Finding the strain along [0001] under uniaxial stress that gives SiC (wurtzite) a desired volume per atom

The aim here is to find the strain along [0001] under uniaxial stress at which SiC (wurtzite) has a volume per atom of 10.563 Å³ to within 0.020 Å³. We address this with PBEsol in VASP. Runs are available at -2.4, -1.2, 0, +1.2 and +2.4 % and at no other settings.

Beginning at 0 %, we find 10.357 Å³. The value so far is too low. Since stretching a crystal usually gives it more volume, the next run moved to +1.2 %, which gave 10.459 Å³. From a straight line through the last pair of results, the target should be reached near +2.4 %. The nearest setting available to us is +2.4 %, and it yields 10.564 Å³. This is close enough to 10.563 Å³ to satisfy the tolerance, and the search stops at this point.

The following table brings together each of these runs in the order they were made.

\begin{tabular}{lr}
\hline
strain (\%) & volume per atom (Å³) \\
\hline
0 & 10.357 \\
1.2 & 10.459 \\
2.4 & 10.564 \\
\hline
\end{tabular}